# Matching the band gap of GeSe2 (I-42d) to a target through the strain along [100] under uniaxial stress

Using VASP and PBEsol, we sought the strain along [100] under uniaxial stress at which the band gap of GeSe2 (I-42d) comes to 1.308 eV, with a tolerance of 0.005 eV. No setting other than -2.4, -1.6, -0.8 and 0 % can be run.

At 0 %, the starting value is 1.335 eV. With the first run at an extreme setting and its value too high, the search can only continue to one side. -0.8 % gives 1.305 eV. That is within tolerance, so no further run is needed. The search took two runs. By interpolation, the value 1.308 eV itself lies at about -0.720 %.